## Matching a band gap specification within crystals of space group Pm

This memo reports a search among 15 crystals of space group Pm for one with a band gap of 1.23 eV, to within 0.10 eV. Candidates are calculated one after another with GLLB-SC using GPAW 26.7.0. The crystal structures had been relaxed with PBE before these calculations.

For guidance, the table gives the already known mean atomic mass of every candidate.

| candidate | mean atomic mass (u) |
|---|---|
| Zn7HgS8 | 57 |
| HfMoO5 | 51 |
| MgZn2CdO4 | 41 |
| Zn3Be2Te3SeS | 71 |
| ScGa2BN4 | 31 |
| Zn2Pb4Te5Se | 140 |
| ZnCd3Se3S | 84 |
| Cd3HgSe4 | 107 |
| Si2Ge3PbN8 | 42 |
| SiGeSnN4 | 39 |
| Cd3PbSe2S2 | 96 |
| ScGa2BAs4 | 62 |
| Al7InN8 | 26 |
| AlIn3N4 | 53 |
| Al7GaN8 | 23 |

For crystals of space group Pm, earlier results link a higher mean atomic mass to a smaller band gap in most cases. The choice of candidates follows that trend. First up is Al7GaN8, at 5.71 eV. That is too high, so a crystal with a higher mean atomic mass is next: Zn2Pb4Te5Se, with a mean atomic mass of 140 u. It gives 1.25 eV. The crystal meets the requirement, so no further candidates are checked. Total: two runs.